## Finding the pressure at which Si6GeSn (R3m) reaches the wanted density

My goal was a density of 3.369 g/cm³ for Si6GeSn (R3m), within 0.006 g/cm³, by adjusting the pressure. I did the calculations in VASP at the PBE level. Any run I do has to be at one of 0, 1, 2 and 3 GPa, as no other settings are possible.

The first calculation was at 0 GPa. It came out at 3.326 g/cm³. The value so far was too low. Since pressure raises the density, I knew which side to go to, and the next run at 1 GPa gave 3.369 g/cm³. This is close enough to 3.369 g/cm³, and the search ended with that run.